### Which of the crystals of space group Fd-3m that contain oxygen has the wanted mean nearest-neighbour distance

Here the target is a mean nearest-neighbour distance of 1.8913 Å, within 0.0200 Å. There are 13 crystals of space group Fd-3m that contain oxygen to choose from. We work through them one at a time with PBE in VASP.

The mean atomic mass of each candidate is known in advance. Here it is.

\begin{tabular}{lr}
\hline
candidate & mean atomic mass (u) \\
\hline
Nd2Ir2O7 & 71 \\
Sn2Bi2O7 & 70 \\
La2Zr2O7 & 52 \\
Pb2Bi2O7 & 86 \\
Y2Ge2O7 & 40 \\
Ge2Bi2O7 & 61 \\
Y2Zr2O7 & 43 \\
LiRhO2 & 35 \\
FeO2 & 29 \\
SiO2 & 20 \\
Y2Ti2O7 & 35 \\
CO2 & 15 \\
RbTe2O6 & 49 \\
\hline
\end{tabular}

We use a rule from earlier results for crystals of space group Fd-3m that contain oxygen. A higher mean atomic mass usually comes with a larger mean nearest-neighbour distance. This guides the choice.

1. We begin with Pb2Bi2O7. It gives 2.2383 Å.
2. That is too high. So we pick a crystal with a lower mean atomic mass: La2Zr2O7, whose mean atomic mass is 52 u. It gives 2.1793 Å.
3. This is above the target. Next comes FeO2, whose mean atomic mass is lower: 29 u. It gives 1.8954 Å.

That is the crystal we wanted. It took three runs.